### Finding the biaxial strain in the (110) plane at which RbLaTa2O7 (P4/mmm) reaches a chosen band gap

This part asks at which biaxial strain in the (110) plane the band gap of RbLaTa2O7 (P4/mmm) comes to 2.29 eV, with a tolerance of 0.01 eV. To answer this, calculations were run with revPBE in SIESTA. A separate method, r2SCAN, was used to relax the crystal structures before these calculations were made. Calculations can only be carried out at the following settings: 0, +1, +2 and +3 %.

The first run, at 0 %, gives 2.32 eV. Since the first result was too high and it came from the setting at the very end of the range, the search had to move in the only direction left. This led to +1 %, which gave 2.29 eV. The target of 2.29 eV is reached at +1 %, where the value is 2.29 eV. This needed two runs.